### Search over the strain along [100] under uniaxial stress for a target mean nearest-neighbour distance of MgF2 (rutile)

This search looked for the strain along [100] under uniaxial stress that gave MgF2 (rutile) a mean nearest-neighbour distance of 1.991 Å, within 0.001 Å. The mean nearest-neighbour distance was calculated with SevenNet-0, using SevenNet 0.13.0. For this question, the available settings were -4.5, -3, -1.5 and 0 %, and each run used one of these values.

The first setting tried was 0 %, and the result was 2.009 Å. At this point the value was too high. From physics, stretching a crystal usually moves its atoms apart. Following this, -1.5 % was run next and gave 2.002 Å. A linear estimate from the last two runs put the target at about -3.9 %. The closest setting available was -4.5 %, and the run there gave 1.991 Å. Since this lay within the tolerance, no further runs were needed, and three runs had been made in total.